This problem asks for the shear strain between [100] and [010] that brings the maximum zone-centre phonon frequency without LO shift of BaS2 (C2/c) to 444.44 cm⁻¹, within 0.50 cm⁻¹. Each run is a PBE calculation in SIESTA 5.4.2. Only the settings 0, +2.25, +4.5 and +6.75 % are available for the runs.

The search begins at 0 %, where the result is 435.57 cm⁻¹. The first run, at the extreme setting, gave a value that was too low, which leaves only one direction open. The run at +4.5 % comes next and yields 441.55 cm⁻¹. Drawing a straight line through the last two points puts the target near +6.7 %. The next run is therefore made at +6.75 %, the nearest available setting, and gives 444.67 cm⁻¹. The result agrees with the target of 444.44 cm⁻¹ within the tolerance, so the search is complete after three runs.